**Strain along [0001] under uniaxial stress as a means of fixing the volume per atom of TiTaSi2C4 (P3m1)**

The question is at which strain along [0001] under uniaxial stress the volume per atom of TiTaSi2C4 (P3m1) comes to 12.28 Å³ to within 0.02 Å³. It is answered by calculations with MACE-MPA-0 in MACE. No setting other than -1.5, 0, +1.5 and +3 % can be used in the runs.

An initial run at 0 % returns 12.14 Å³. The current result is too low. It is known that stretching a crystal usually gives it more volume, so the search moves to +1.5 %, where the value is 12.24 Å³.

The step went in the right direction but not far enough, so the next run is at +3 %, further on. It gives 12.34 Å³. No setting meets the tolerance. The target of 12.28 Å³ lies between the results for the neighbouring settings +1.5 % and +3 %, but neither result is close enough. The nearer is +1.5 %, with 12.24 Å³. A straight line between the two results reaches the target at about +2.1 %.